We search 10 crystals that contain selenium for a minimum direct gap of 1.96 eV, with a tolerance of 0.08 eV. Candidates are calculated one by one using LDA in Elk 10.4.9. These calculations start from structures relaxed with PBEsol.

Each candidate's mean atomic mass is already available. The table lists it.

| candidate | structure | mean atomic mass (u) |
|---|---|---|
| Pb3TeSeS | P3m1 | 143.37 |
| MgCd2Se3 | P3m1 | 81.01 |
| Mg3SeS2 | P-6m2 | 36.00 |
| Y2SeO2 | P-3m1 | 57.76 |
| GeSe | R3m | 75.80 |
| MgPbSeS | P3m1 | 85.63 |
| BaSe | rock salt | 108.15 |
| MgSe | NiAs type | 51.64 |
| CdSe | wurtzite | 95.69 |
| Cd3HgSeS3 | P3m1 | 89.12 |

Among crystals that contain selenium, a higher mean atomic mass has mostly gone with a smaller minimum direct gap in earlier results. The search uses this to choose candidates.

We start with MgPbSeS and obtain a minimum direct gap of 1.65 eV.

Since the value is below the target, the next choice is GeSe, whose mean atomic mass is lower at 75.80 u. The result is 0.28 eV.

Against expectation, GeSe moved the result away from the target. The mean atomic mass alone does not decide, and the search continues. We need a higher value and therefore a lower mean atomic mass. The next candidate, Mg3SeS2 (36.00 u), yields 2.02 eV.

This crystal is the one that was looked for, and the search ends.